Task: find the biaxial strain in the (001) plane that brings the in-plane stress of ReW2MoTe8 (Pm) to −2.55 GPa. The result may deviate by 0.20 GPa. We compute with PBE+D3(BJ) in VASP. The available settings are -1.6, -0.8, +0.8 and +1.6 %. No others can be used.

First run: at +1.6 %, the value is 2.23 GPa. The value so far is too high. We know that more stretching needs more tensile stress. The next setting is therefore −0.8 %. It gives −1.22 GPa. From the last two runs, a straight line gives about −1.73 %. We take −1.6 %, the nearest setting. It returns −2.61 GPa. That lies within the tolerance. The search took three runs.

All runs from the steps above are collected below in the order in which they were made.

| strain (%) | in-plane stress (GPa) |
|---|---|
| 1.6 | 2.23 |
| −0.8 | −1.22 |
| −1.6 | −2.61 |